Which of 16 crystals of space group P3m1 reaches a mean nearest-neighbour distance of 2.496 Å, within 0.040 Å? Each candidate is calculated in turn with PET-MAD-S 1.6+D3(BJ) in UPET. The mean atomic mass of each candidate is already known and is listed below.

```
candidate   mean atomic mass (u)
GaBPN                         31
AlGa2P3                       43
Mo2TeSeS2                     77
W2TeSe2S                     114
Ga5InAsP5                     58
AlBPN                         21
In8Te2Se5S                   100
Al2SbP                        52
WTeSe                        130
WMoTeSe3                     107
Sn2Se3S                       84
LiAg2BrCl2                    62
Al2InN3                       35
In4TeSe2S                     97
W2Mo2TeSe7                   103
GaIn3Se3S                     85
```

Among crystals of space group P3m1, a higher mean atomic mass has mostly come with a larger mean nearest-neighbour distance in earlier results, which guides the selection.

For W2Mo2TeSe7, the first candidate, the mean nearest-neighbour distance comes out as 2.544 Å.

Since the result lies above the target, the next candidate should have a lower mean atomic mass. The choice is In4TeSe2S (97 u), giving 2.665 Å.

Against expectation from the mean atomic mass, the result for In4TeSe2S lies further from the target. Further candidates follow. Since the result lies above the target, the next candidate should have a lower mean atomic mass. The choice is Mo2TeSeS2 (77 u), giving 2.484 Å.

This crystal matches the target, and the search ends here.